## Searching over thickness of a hydrogen-capped film with (110) faces for a target band gap in C (diamond)

At which thickness of a hydrogen-capped film with (110) faces does the band gap of C (diamond) come to 1.99 eV, within 0.02 eV? I answered this with PBEsol calculations in GPAW. The settings are limited to 5, 10.1, 15.1 and 20.1 Å, so any run has to use one of them.

At 5 Å, the first run gave 2.34 eV. Starting from the extreme setting gave a result above the target, so there was only one direction left to go. I moved to 10.1 Å, and the result was 2.10 eV. Closer, but not yet there. Going further, to 15.1 Å, gave 2.02 eV. The last step went the right way but not far enough, so I went on to 20.1 Å. It gave 1.98 eV. So 20.1 Å is the setting I was looking for: it gives 1.98 eV. The search ended after four runs.